# Screening of crystals of space group P4/mmm for a given maximum zone-centre phonon frequency without LO shift

Candidates are taken from 11 crystals of space group P4/mmm and calculated one by one with the unnamed code at the PBE level, until one has a maximum zone-centre phonon frequency without LO shift within 20.00 cm⁻¹ of 117.11 cm⁻¹. Earlier calculations give the following mean nearest-neighbour distance for each candidate.

| candidate | mean nearest-neighbour distance (Å) |
|---|---|
| Ti2Ge3SnO9 | 2.097 |
| Sc3AlN4 | 2.132 |
| Fe2CoSi | 2.445 |
| Sc3GaN4 | 2.189 |
| KTi2FeO6 | 2.075 |
| GaInTe2 | 3.055 |
| TiAl | 2.825 |
| Sc3InN4 | 2.242 |
| Na4Zn2CS2 | 2.560 |
| Sr2ZrPbO6 | 2.268 |
| CaZr2SnSe6 | 2.825 |

Trend used for selection, valid for crystals of space group P4/mmm: a larger mean nearest-neighbour distance usually goes with a lower maximum zone-centre phonon frequency without LO shift, according to earlier results.

For Sr2ZrPbO6, the first candidate, the calculation gives 717.14 cm⁻¹. Above target. A candidate with a larger mean nearest-neighbour distance is taken: GaInTe2, mean nearest-neighbour distance = 3.055 Å, giving 114.52 cm⁻¹. The crystal sought has been found, after two runs.